Goal: find which of 12 crystals that contain cadmium has a band gap of 1.383 eV, within 0.060 eV. Candidates are calculated one at a time with PBE in FLEUR. The mean atomic mass of each candidate is already known:

| candidate | structure | mean atomic mass (u) |
|---|---|---|
| CdZnS2 | P-4m2 | 60.48 |
| Mg2ZnCdO4 | R3m | 36.30 |
| CdPbO2 | P4/mmm | 87.90 |
| ZnCdTeSe | R3m | 96.09 |
| Cd2GeSnO6 | R3 | 51.22 |
| ZnCdSe2 | Pmc2_1 | 83.93 |
| CdTe | rock salt | 120.00 |
| Be2Cd3S5 | R3m | 51.56 |
| MgCdSn2Se4 | Cmmm | 86.25 |
| Zn2CdSb2P4 | P-42m | 67.84 |
| CdHg2 | I4/mmm | 171.20 |
| CdPbTeSe | Pmm2 | 131.55 |

Among crystals that contain cadmium, a higher mean atomic mass has mostly gone with a smaller band gap in earlier results, and the choice follows this. Starting with Cd2GeSnO6, we obtain a band gap of 0.610 eV. This is too low, so next is a crystal with a lower mean atomic mass: Mg2ZnCdO4, with 36.30 u. It gives 1.382 eV. This crystal is therefore the one looked for. Search complete after two runs.